At which share of N replaced by C does the longitudinal speed of sound of ZrHf5N6 (C2/m) reach 5.982 km/s, within 0.020 km/s? We answer this with PET-MAD-S 1.6 calculations in UPET. The available settings are 33.3, 50, 83.3 and 100 %. Runs at any other setting are not possible.

We start at 33.3 %. The result is 5.857 km/s. The first setting lies at the end of the range. Its value is too low. So the search continues on the one side that is left, with 50 %. This gives 5.984 km/s. It is within the tolerance. So two runs were enough to reach the target.